The search described below seeks the pressure at which RbI (rock salt) has a minimum direct gap of 5.618 eV, within 0.050 eV, with every run done with PBE0@PBE in GPAW. The calculations start from structures that had already been relaxed with r2SCAN. Runs are available at 0, 1.5, 3 and 4.5 GPa and at no other settings, which means the setting in question can only be one of these.

At 0 GPa, the first value obtained is 5.516 eV.

The first run sat at one end of the available settings, and its value came out too low. That left settings on one side only, so the search moved to 1.5 GPa, which gave 5.757 eV. No available setting met the tolerance. The target 5.618 eV lies between the results for 0 GPa and 1.5 GPa, which are neighbours among the settings, but neither came close enough. The nearer of the two is 0 GPa, at 5.516 eV, and a straight line between the two results reaches the target at about 0.6 GPa.